Search among films that contain oxygen for a given minimum direct gap

Using r2SCAN+D4 in the unnamed plane-wave code, candidates from 12 films that contain oxygen are calculated one after another to find a minimum direct gap of 6.327 eV, within 0.200 eV.

Listed below is the mean nearest-neighbour distance of every candidate, as obtained in earlier calculations.

```
candidate	crystal structure	film	mean nearest-neighbour distance (Å)
Ga2O3(11-20)	R-3	5.1 Å	1.8345
Ba2Sr2P2O(100)	I4/mmm	4.8 Å	2.7761
Al2Ga2SiO8(001)	C2/m	14.9 Å	1.7731
Zn2GaNO2(100)	Cmc2_1	14.4 Å	1.9081
SiO2(101)	P4_12_12	8.2 Å	1.6223
LaBiTeO2(100)	I4mm	6.1 Å	2.4455
ZnCd3O4(010)	C2/m	4.9 Å	2.0271
Ag2O3(110)	Fdd2	16.2 Å	1.9808
ThSiO4(110)	I4_1/amd	10.1 Å	1.7520
Sr3Al2O6(101)	I4/mmm	3.7 Å	1.9872
GaCuO2(11-20)	R-3m	8.9 Å	1.8586
Mg3ZnO4(110)	P4/mmm	6.3 Å	2.0913
```

Guiding the choice is a trend seen in earlier results for films that contain oxygen, where a larger mean nearest-neighbour distance mostly goes with a smaller minimum direct gap.

1. For Ba2Sr2P2O(100), the first candidate, the minimum direct gap comes out as 1.009 eV.
2. This is too low, so a crystal with a smaller mean nearest-neighbour distance is next: Zn2GaNO2(100), with 1.9081 Å. It gives 1.779 eV.
3. The value lies below the target, so the search turns to a smaller mean nearest-neighbour distance and takes SiO2(101), at 1.6223 Å. This gives 6.284 eV.

Here the search stops, since this crystal meets the target within the tolerance.